The aim is to find the share of Lu replaced by Y at which LuNiSb (half-Heusler) has a density of 7.673 g/cm³ (tolerance 0.100 g/cm³). Calculations were run with PET-OMat-S in UPET 0.3.1. The available settings are limited to 0, 25, 50, 75 and 100 %.

Run 1 is at 100 % and gives 6.973 g/cm³. An undershoot at the very first run, which used the outermost setting, leaves a single direction open. Moving one step in that direction, to 75 %, gives 7.614 g/cm³. This is within the tolerance of the target, so the search ends here.